## Searching over strain along [100] under uniaxial stress for a target maximum atomic spin moment in Ba2TaFeO6 (P4/mmm)

Our question: at what strain along [100] under uniaxial stress does the maximum atomic spin moment of Ba2TaFeO6 (P4/mmm) reach 3.595 μB, within 0.003 μB? We answer it with PBE calculations in VASP. The available settings are -2.4, -1.2, 0, +1.2 and +2.4 %. No values in between can be computed here.

Run one, at 0 %, gives 3.576 μB. The result lies below the target. One run gives no direction, so we test -2.4 %. That gives 3.468 μB. Wrong direction. The next run is on the other side, at +1.2 %. There the value is 3.596 μB. This is within the tolerance, and the search ends. In total we made three runs.